Matching a wanted Young's modulus within a set of crystals that contain sodium

The task is to find, among 12 crystals that contain sodium, a crystal with a Young's modulus of 88.5 GPa, within 8.0 GPa. We calculate the Young's modulus for one candidate after another, with SevenNet-l3i5 in SevenNet.

The following table gives the formation energy for each candidate, as obtained in earlier calculations.

```json
[
  {"candidate": "Na3AsSe3", "structure": "R3c", "formation energy (eV/atom)": -0.81},
  {"candidate": "Na6ZnAlSn", "structure": "C2/m", "formation energy (eV/atom)": -0.05},
  {"candidate": "Na4LiF5", "structure": "R-3m", "formation energy (eV/atom)": -2.78},
  {"candidate": "NaInS2", "structure": "Pna2_1", "formation energy (eV/atom)": -0.88},
  {"candidate": "NaLaHf2O6", "structure": "P4/mmm", "formation energy (eV/atom)": -3.26},
  {"candidate": "NaLiY2S4", "structure": "Cm", "formation energy (eV/atom)": -1.83},
  {"candidate": "NaNb4O5F", "structure": "P4/mmm", "formation energy (eV/atom)": -2.21},
  {"candidate": "NaTaAs2", "structure": "R-3m", "formation energy (eV/atom)": -0.45},
  {"candidate": "NaLaTi2O6", "structure": "P4/mmm", "formation energy (eV/atom)": -3.04},
  {"candidate": "NaAgO", "structure": "P4/mmm", "formation energy (eV/atom)": -0.71},
  {"candidate": "NaBO2", "structure": "P2_1/c", "formation energy (eV/atom)": -2.25},
  {"candidate": "NaLiSc4Au2O8", "structure": "P-1", "formation energy (eV/atom)": -2.53}
]
```

In earlier results for crystals that contain sodium, crystals whose formation energy is higher mostly have a Young's modulus that is lower. This gives us a reasonable order in which to try the candidates.

The first candidate is NaBO2, and its Young's modulus comes out as 47.0 GPa. The result is below the target. We therefore choose a candidate with a lower formation energy, namely NaLaTi2O6 at -3.04 eV/atom, and obtain 222.4 GPa. The last two results give a linear estimate. The target should lie at a formation energy of about -2.44 eV/atom. Among those left, NaLiSc4Au2O8 is closest at -2.53 eV/atom. It yields 87.7 GPa. With this, the target of 88.5 GPa is met, and the search among the crystals ends.